To identify which of 15 crystals that contain antimony reaches a mean nearest-neighbour distance of 2.593 Å within 0.020 Å, the mean nearest-neighbour distance is calculated candidate by candidate with PBE as implemented in VASP. For all candidates the mean atomic mass is available beforehand, as given below.

| candidate | mean atomic mass (u) |
|---|---|
| FeRh2Sb (I4/mmm) | 95.86 |
| Li2NbSbO6 (R3) | 32.45 |
| AlInSbP (Cm) | 73.63 |
| Al2GaIn2Sb5 (R3m) | 96.21 |
| Sb2TeS2 (I4/mmm) | 87.05 |
| AlGa3Sb2As2 (P1) | 78.69 |
| Na2Ti2Sb2O (I4/mmm) | 57.32 |
| GaBSbAs (P3m1) | 69.30 |
| TiZnSb2 (R3m) | 89.19 |
| Al2Ga3Sb2As3 (Imm2) | 73.14 |
| In8SbAsP6 (Cm) | 81.32 |
| Al2Ga3Sb2As3 (R3m) | 73.14 |
| Pt3Sb (I4/mmm) | 176.75 |
| GaIn2Sb2As (Cm) | 102.97 |
| Sn8Sb4BrCl3 (R-3m) | 101.44 |

Earlier results indicate that, within crystals that contain antimony, the mean nearest-neighbour distance mostly rises with the mean atomic mass: those with a higher mean atomic mass have a larger mean nearest-neighbour distance. The search was directed on this basis.

1. The first crystal examined is Al2Ga3Sb2As3 (R3m), and its mean nearest-neighbour distance is 2.538 Å.
2. To raise the result, a crystal with a higher mean atomic mass is selected: AlGa3Sb2As2 (78.69 u). Its calculation yields 2.542 Å.
3. The value is too low, and Sb2TeS2, having a higher mean atomic mass of 87.05 u, is therefore examined. It gives 2.871 Å.
4. The result lies above the target. Accordingly, In8SbAsP6, whose mean atomic mass of 81.32 u is lower, is calculated next and gives 2.600 Å.

This crystal is therefore the one that was sought, and the search was concluded after four runs.